Which of 9 crystals of space group I-42d has a longitudinal speed of sound of 6.7 km/s, within 0.1 km/s? Calculations with PBEsol in GPAW answer this, one candidate at a time. The mean atomic mass is already known for every candidate and is listed in the table below.

```
candidate  mean atomic mass (u)
Si2SnC                    46.72
SiSe2                     62.01
ZnGeAs2                   71.96
LiGaSe2                   58.65
Cd2SeS                    83.96
MgSiP2                    28.58
Ga2SiSe                   61.63
GaAlAs2                   61.64
AlAuTe2                  119.79
```

Earlier results for crystals of space group I-42d show that those with a higher mean atomic mass mostly have a lower longitudinal speed of sound. This guides the choice among the candidates.

The search starts with GaAlAs2, and the result is 5.3 km/s. As the last result is too low, we move to MgSiP2, whose mean atomic mass is lower at 28.58 u, and obtain 7.2 km/s. Joining the last two results by a straight line suggests a mean atomic mass of about 37.28 u for the target. Among the crystals not yet calculated, Si2SnC, with 46.72 u, lies nearest, and its result is 6.7 km/s. With this value inside the tolerance, the crystal in question has been found.